Finding the biaxial strain in the (001) plane at which GeO2 (rutile) has a given density

The task is to find the biaxial strain in the (001) plane at which GeO2 (rutile) has a density of 6.12 g/cm³. A deviation of 0.02 g/cm³ is allowed. Each run is a calculation with MACE-MPA-0, done in MACE. Only the following settings can be computed: -2, -1, 0, +1 and +2 %.

First, a run at 0 %. This gives 5.95 g/cm³. We have a value that is too low. It is known that stretching a crystal usually lowers its density. This points to −1 % as the next setting. That run gives 6.04 g/cm³. Fit a straight line to the last two points. The target falls at about −1.9 %. So the next run is at −2 %. It gives 6.12 g/cm³. This meets the target of 6.12 g/cm³ within the tolerance. The search took three runs.